The minimum direct gap of 15 crystals that contain scandium is calculated one by one with WC in Quantum ESPRESSO 7.5 until one comes to 0.840 eV within 0.100 eV. The following values of mean nearest-neighbour distance come from earlier calculations on the candidates.

| candidate | structure | mean nearest-neighbour distance (Å) |
|---|---|---|
| ScGaCu2O4 | P-3m1 | 1.883 |
| ScBO3 | R-3c | 1.530 |
| ScInO3 | R-3 | 2.073 |
| Sc3InN4 | Pm-3m | 2.261 |
| ScInN2 | P4/mmm | 2.280 |
| Sc2S3 | C2/m | 2.495 |
| LuScF6 | P-3m1 | 2.119 |
| ScN | P6_3/mmc | 2.133 |
| MgSc4CdO8 | F-43m | 2.084 |
| ScAlInN3 | P3m1 | 2.173 |
| ScAlP2 | P3m1 | 2.416 |
| LaScO3 | P3m1 | 2.177 |
| ScPtSb | half-Heusler | 2.736 |
| ScAlN2 | P4/mmm | 2.149 |
| Sc2GaInN4 | Cmmm | 2.189 |

Within crystals that contain scandium, earlier data link a larger mean nearest-neighbour distance with a smaller minimum direct gap in most cases. This guides the choice, and the rule is not applied beyond crystals that contain scandium.

1. Starting with ScN, the calculated minimum direct gap is 1.077 eV.
2. The next candidate, ScAlInN3, has a larger mean nearest-neighbour distance of 2.173 Å and gives 2.192 eV.
3. The result for ScAlInN3 moved away from the target, against the rule of thumb, so the mean nearest-neighbour distance is not all that counts. The search continues. The next candidate, ScAlP2, has a larger mean nearest-neighbour distance of 2.416 Å and gives 1.729 eV.
4. This is too high, so a crystal with a larger mean nearest-neighbour distance is next: Sc2S3, with 2.495 Å. It gives 1.203 eV.
5. Above target, so a larger mean nearest-neighbour distance is needed. ScPtSb, at 2.736 Å, gives 0.811 eV.

This crystal is the one that was looked for. No further candidates are checked.